This section searches 14 crystals of space group C2/m for a crystal with a band gap of 2.59 eV, allowing a deviation of 0.10 eV. Calculations with PBE+D3 in CP2K are carried out for one candidate after another. Structural relaxation was done separately, with PBEsol, before the properties were calculated. Before the search, the mean atomic mass of all candidates is known. The values are given below.

<table>
<tr><th>candidate</th><th>mean atomic mass (u)</th></tr>
<tr><td>Bi4PIO4</td><td>106</td></tr>
<tr><td>Mg2ZnO3</td><td>27</td></tr>
<tr><td>CuAu3Sn4</td><td>141</td></tr>
<tr><td>Ga2O3</td><td>37</td></tr>
<tr><td>AlCu</td><td>45</td></tr>
<tr><td>Mg4Zn3O7</td><td>29</td></tr>
<tr><td>AgAu6</td><td>184</td></tr>
<tr><td>MgZnO2</td><td>30</td></tr>
<tr><td>SrCa3O4</td><td>34</td></tr>
<tr><td>Ag2SnPbS4</td><td>84</td></tr>
<tr><td>KCu3S2</td><td>49</td></tr>
<tr><td>AgAu4</td><td>179</td></tr>
<tr><td>CdAuP3</td><td>80</td></tr>
<tr><td>SiGe3O8</td><td>31</td></tr>
</table>

Earlier results for crystals of space group C2/m indicate that the mean atomic mass and the band gap mostly move in opposite directions. Candidates with a higher mean atomic mass are therefore expected to have a smaller band gap.

The calculation for MgZnO2, the first candidate, gives 2.13 eV. Since the result is below the target, a crystal with a lower mean atomic mass is chosen next. This is Mg2ZnO3, whose mean atomic mass is 27 u, and its result is 2.76 eV. The result lies above the target, so the search turns to Mg4Zn3O7, whose mean atomic mass of 29 u is higher. Its calculated value is 2.53 eV. That result is within the tolerance, so this is the crystal that was sought.